The band gap of Zn4CdS5 (R3m) should come to 1.456 eV, within 0.007 eV. I searched for the strain along [0001] under uniaxial stress that does this, using PBEsol in VASP. We can only run it at 0, +0.75, +1.5 and +2.25 %.

I started at +0.75 %. That gave 1.501 eV.

That was above the target, and one run can't show the direction. A second run at +1.5 % gave 1.452 eV.

This lies within the tolerance of the target. The search took two runs.

Between the runs, an interpolation puts exactly 1.456 eV near +1.439 %.